At which thickness of a film with (11-20) faces does the work function of WMoN2 (P3m1) reach 4.429 eV, within 0.010 eV? This is answered here by calculations with LDA in VASP. The runs were limited to 4.3, 5.8, 7.2 and 8.7 Å, and any answer has to be chosen from among these settings.

A first calculation at 8.7 Å yields 4.487 eV. The search began at one boundary of the settings, where the value proved too high. Moving to the only side left, it tries 7.2 Å and finds 4.468 eV. The value came closer to the target but did not reach it, so the next run is at 4.3 Å, further along. The result is 3.912 eV. Since the target falls between the values at 4.3 Å and 7.2 Å, we try 5.8 Å, which lies between them, and obtain 4.432 eV. This is close enough to 4.429 eV to stop, after four runs in total.

The following table gathers the runs from the text above, kept in the order in which they were done.

| thickness (Å) | work function (eV) |
|---|---|
| 8.7 | 4.487 |
| 7.2 | 4.468 |
| 4.3 | 3.912 |
| 5.8 | 4.432 |